The task is to find which of 13 crystals that contain cadmium has a mean nearest-neighbour distance of 2.7878 Å, within 0.0200 Å. The mean nearest-neighbour distance is calculated for one candidate at a time with LDA in VASP.

We already have the mean atomic mass for all candidates, as listed here.

| candidate | structure | mean atomic mass (u) |
|---|---|---|
| CdHgS2 | P3m1 | 94.3 |
| CdHg2Te3 | C222 | 149.4 |
| RbCd4P3 | R-3m | 78.5 |
| Zn3CdS4 | P-43m | 54.6 |
| CdCoSb2S2 | Pm | 79.8 |
| Zn5CdTe2Se3S | Cm | 80.3 |
| CdAuSb | P4/nmm | 143.7 |
| Zn5Cd2HgS8 | Pm | 63.0 |
| Mg4ZnCdSe6 | P3m1 | 62.4 |
| CaCdSn | P-62m | 90.4 |
| Al2Cd | CdI2 type | 55.5 |
| Mg3Zn4CdS8 | Pm | 44.0 |
| Zn3CdSe3S | R3m | 72.2 |

For crystals that contain cadmium, earlier results suggest that the mean nearest-neighbour distance is mostly larger when the mean atomic mass is higher. The choice of candidates follows this trend.

First up is RbCd4P3, with a result of 2.6678 Å. Too low, so we choose a higher mean atomic mass. The next candidate is CdHgS2 (94.3 u), which gives 2.5091 Å. The result for CdHgS2 moved away from the target, against the rule of thumb, so the mean atomic mass is not all that counts. The search goes on. Since the value is too low, we pick CdAuSb, whose mean atomic mass is higher at 143.7 u. The calculation gives 2.7949 Å. That settles it after three runs: this crystal is the one we were looking for.